Search over strain along [0001] under uniaxial stress for a wanted uniaxial stress of Si2Ge3Sn (P3m1)

Sought: the strain along [0001] under uniaxial stress at which Si2Ge3Sn (P3m1) has a uniaxial stress of -1.16 GPa, within 0.20 GPa. Calculations with GFN1-xTB in tblite 0.8.0. Calculations can be run at -2, -1, +1 and +2 % and at no other settings.

First run at -2 % gives -2.16 GPa. It is known that more stretching needs more tensile stress. With the value too low, this favours +1 %, which gives 1.06 GPa. The last two runs, joined by a straight line, put the target near -1.1 %. At -1 %, the closest setting available: -1.08 GPa. That matches -1.16 GPa within tolerance, and the search stops here, after three runs.